## Screening of crystals that contain indium by formation energy

A search was made among 13 crystals that contain indium for a formation energy of −0.29 eV/atom, within 0.05 eV/atom, with each candidate calculated in turn using PET-OMAD-S+D3(BJ) in UPET.

The table below gives the mean nearest-neighbour distance of every candidate, as known from previous calculations.

\begin{tabular}{lr}
\hline
candidate & mean nearest-neighbour distance (Å) \\
\hline
GaInP2 (P3m1) & 2.401 \\
Sc2AlInN4 (P3m1) & 2.009 \\
Ga4InSb5 (R3m) & 2.629 \\
ScGa2In3P6 (Cm) & 2.412 \\
AlGaInSbAs2 (C2) & 2.506 \\
Y2Al5InN8 (R-3m) & 2.119 \\
Y2Sc4GaInN8 (Pm) & 2.231 \\
Zn2In2S5 (R3m) & 2.360 \\
Al3InSb2As2 (Fmm2) & 2.521 \\
InAlN2 (Pna2\_1) & 1.945 \\
Al2InN3 (Cmc2\_1) & 1.921 \\
LuInN2 (I4\_1/amd) & 2.278 \\
AlIn4Sb3P2 (R3m) & 2.618 \\
\hline
\end{tabular}

In earlier results for crystals that contain indium, crystals whose mean nearest-neighbour distance was larger mostly also had a higher formation energy. Candidates were chosen with this in mind.

The first candidate was Y2Sc4GaInN8, whose formation energy came out as −1.59 eV/atom.

As the value fell short of the target, the next candidate was Ga4InSb5, whose mean nearest-neighbour distance was larger at 2.629 Å. The result was −0.04 eV/atom.

A straight line through the last two results put the target at a mean nearest-neighbour distance of about 2.565 Å. Of the candidates left, Al3InSb2As2 came nearest, at 2.521 Å, and it gave −0.14 eV/atom.

By a linear estimate from the two latest results, the target corresponds to a mean nearest-neighbour distance of about 2.359 Å. The closest remaining candidate, Zn2In2S5 at 2.360 Å, yielded −0.70 eV/atom.

A linear estimate based on the last two results gave a mean nearest-neighbour distance of about 2.478 Å. The candidate AlGaInSbAs2, with 2.506 Å, was closest and resulted in −0.15 eV/atom.

A linear estimate based on the last two results gave a mean nearest-neighbour distance of about 2.469 Å. The candidate ScGa2In3P6, with 2.412 Å, was closest and resulted in −0.31 eV/atom.

This crystal satisfied the requirement of −0.29 eV/atom, and the search closed after six runs.